At which shear strain between [1-100] and [11-20] does the maximum zone-centre phonon frequency without LO shift of C (P6_3/mmc) come to 1516 cm⁻¹, within 1 cm⁻¹? To answer this, GFN1-xTB calculations are run in tblite at several settings. Runs are available only at the following settings: 0, +1.12, +2.25 and +3.38 %.

A first run is made at 0 %. It gives 1505 cm⁻¹. Because the first run was made at an extreme setting and came out too low, every remaining choice lies on one side of it. The workflow therefore moves to +1.12 %, and this run returns 1509 cm⁻¹. A straight line through the last two runs reaches the target at about +3.1 %. The nearest available setting is +3.38 %, which gives 1516 cm⁻¹. With this result inside the tolerance, the workflow stops, having used three runs in total.